# Al2CuAg2Ir (P-4m2): the pressure needed for a wanted volume per atom

Using MACE-MPA-0 in MACE, I look for the pressure at which Al2CuAg2Ir (P-4m2) reaches a volume per atom of 17.59 Å³, within 0.10 Å³. Available settings: 0, 4, 8, 12 and 16 GPa. Calculations at other settings are not possible.

The first run, at 0 GPa, gives 18.24 Å³.

The value so far is too high. Since pressure lowers the volume per atom, I moved to 8 GPa, which gives 17.04 Å³.

The linear estimate from the last two runs is about 4.3 GPa. I run the closest setting, 4 GPa, and get 17.57 Å³.

The value is close enough to 17.59 Å³, so I end the search after three runs.